### Search over pressure for a target lattice parameter c of WMoO6 (P4/mmm)

Wanted is the pressure at which the lattice parameter c of WMoO6 (P4/mmm) comes to 3.773 Å, give or take 0.002 Å. The answer comes from calculations with PBE in GPAW 26.7.0. The available settings are limited to 0, 3, 6 and 9 GPa.

At 0 GPa, the first calculation gives 3.821 Å.
So far the value is too high. It is known that pressure usually shortens the lattice parameters. This points to 3 GPa as the next setting. The result is 3.804 Å.
A straight line through the last two runs reaches the target near 8.5 GPa. The nearest available setting is 9 GPa, which gives 3.773 Å.
This meets the target of 3.773 Å. The search took three runs.